### Search for the pressure at which Sr2H2BrCl (P4mm) reaches a set minimum optical phonon frequency

At which pressure does the minimum optical phonon frequency of Sr2H2BrCl (P4mm) come to 99.42 cm⁻¹, within 1.00 cm⁻¹? I settle this with PBEsol calculations in VASP 6.6.1. The protocol allows runs at 0, 4, 8, 12 and 16 GPa and at no other settings.

Run 1 is at 16 GPa. It gives 112.85 cm⁻¹. 12 GPa is my second choice: the first run sat at one end of the available settings and returned a value that was too high, so the remaining options all lie on one side. The run with 12 GPa gives 109.51 cm⁻¹. Drawing a straight line through the last two runs puts the target at roughly -0.1 GPa. I take 0 GPa, the nearest available, and get 90.38 cm⁻¹. The linear estimate from the last two runs is about 5.7 GPa. The closest setting is 4 GPa. It gives 99.14 cm⁻¹. The result lies within the tolerance. I end the search after four runs.